This section determines the biaxial strain in the (0001) plane that brings the density of V2C (CdI2 type) to 5.689 g/cm³, to within 0.007 g/cm³, using MACE-MPA-0 as implemented in MACE. Calculations are available only at the settings 0, +0.75, +1.5 and +2.25 %.

The initial run is made at 0 % and gives 5.788 g/cm³.

At this stage the value was too high. It is known that stretching a crystal usually lowers its density. The search therefore turned to +1.5 %, and the result was 5.692 g/cm³.

This is close enough to the target of 5.689 g/cm³, and the search stops.